Screening crystals of space group P4/mbm for a chosen electronic permittivity

Goal: find, among 10 crystals of space group P4/mbm, one with an electronic permittivity of 2.4 (±0.1). Each candidate is calculated in turn with PBE in VASP 6.6.1. The minimum direct gap of every candidate is already known from previous calculations:

```
candidate  minimum direct gap (eV)
Sr2HfSnO6                    2.699
LiTaO3                       2.737
Sr2ZrSnO6                    2.743
RbBF4                        6.006
Na2HCl                       3.345
Rb2BrF                       3.586
RbAlF4                       7.007
Li2HCl                       3.090
Sr2TiSnO6                    1.965
K3TiF7                       3.189
```

Among crystals of space group P4/mbm, those with a larger minimum direct gap have mostly had a lower electronic permittivity in earlier results. That guides which candidate to try. Li2HCl goes first and gives an electronic permittivity of 3.3. Above the target. A larger minimum direct gap is tried with Rb2BrF (3.586 eV), which gives 2.4. So this one matches 2.4, and the search ends here.